Among 9 crystals that contain indium, one with a maximum zone-centre phonon frequency without LO shift of 156.1 cm⁻¹ to within 20.0 cm⁻¹ is sought. Each candidate in turn is calculated with CHGNet 0.3.0 in the chgnet package. The mean nearest-neighbour distance of every candidate is known from previous calculations and is collected in the following table.

```
candidate           mean nearest-neighbour distance (Å)
InRh (CsCl type)                                  2.811
Mn2InBiO6 (R3)                                    2.052
GaInN2 (R3m)                                      2.015
LaIn3 (Cu3Au type)                                3.390
InN (Pa-3)                                        2.148
In6MoO12 (R-3)                                    2.051
Ti2InC (P6_3/mmc)                                 2.360
AlInP2 (R3m)                                      2.426
AlIn3As3N (P3m1)                                  2.402
```

Among crystals that contain indium, a larger mean nearest-neighbour distance has mostly gone together with a lower maximum zone-centre phonon frequency without LO shift in earlier results, and the choice of candidates follows this trend.

The search starts with In6MoO12, which gives 766.7 cm⁻¹. The value exceeds the target, so the search moves to a larger mean nearest-neighbour distance, taking LaIn3 (3.390 Å). Its result is 71.1 cm⁻¹. The value falls short of the target, so the search moves to a smaller mean nearest-neighbour distance, taking InRh (2.811 Å). Its result is 94.4 cm⁻¹. Too low a result calls for a smaller mean nearest-neighbour distance. The choice falls on AlInP2, whose mean nearest-neighbour distance is 2.426 Å, and it gives 287.5 cm⁻¹. Taken together, the results and the rule that guided the search place the wanted crystal at a mean nearest-neighbour distance between 2.426 Å and 2.811 Å. None of the candidates not yet computed falls in this interval, so the search ends without a match. The closest result is that of InRh, at 94.4 cm⁻¹.